## Searching films that contain lithium for a target work function

Among 11 films that contain lithium, I looked for one with a work function of 3.42 eV, within 0.04 eV. I calculated the work function with PBE in GPAW, one candidate at a time.

For reference, this table shows the mean nearest-neighbour distance of each candidate from earlier calculations.

| candidate | crystal structure | film | mean nearest-neighbour distance (Å) |
|---|---|---|---|
| LiZn3(0001) | P6_3/mmc | 8.7 Å | 2.7213 |
| LiCu2P2(100) | I4/mmm | 3.9 Å | 2.2769 |
| LiCrSeS(11-20) | R3m | 3.6 Å | 2.3492 |
| LiAg2(0001) | P-3m1 | 13.7 Å | 2.7560 |
| LiAg2Ge(110) | – | 9 Å, Ag at the surface | 2.7361 |
| Li3Zn4Pd(111) | – | 14 Å, Pd at the surface | 2.5311 |
| Li6Ga2InCd(11-20) | – | 9 Å, Cd at the surface | 2.7292 |
| Li3Al2(0001) | R-3m | 18.8 Å | 2.7130 |
| Li2Mg(100) | Cmcm | 12.2 Å | 2.8684 |
| Li2AgPt3(11-20) | – | 8 Å, Ag at the surface | 2.5818 |
| Li3Ga2(0001) | R-3m | 9.2 Å | 2.6167 |

In my earlier results for films that contain lithium, those with a larger mean nearest-neighbour distance mostly have a smaller work function. I used this to guide the choice, but only within films that contain lithium.

The first candidate was Li3Al2(0001). Its work function came out as 4.23 eV. To bring the value down, I turned to a crystal with a larger mean nearest-neighbour distance. That was Li2Mg(100), at 2.8684 Å, which gave 3.40 eV. That matches the target of 3.42 eV within the tolerance, which makes this crystal the one sought. The search took two runs.